For C (diamond), we search for the strain along [110] under uniaxial stress that gives a mean nearest-neighbour distance of 1.5353 Å within 0.0010 Å. The calculations use r2SCAN in VASP. The available settings are -2.4, -1.6, -0.8 and 0 %, and no others.

The search begins at 0 %, where the result is 1.5430 Å. The current result is too high. It is known that stretching a crystal usually moves its atoms apart. The search accordingly steps to −0.8 %, where the value becomes 1.5355 Å. This is close enough to the target of 1.5353 Å, which ends the search after two runs.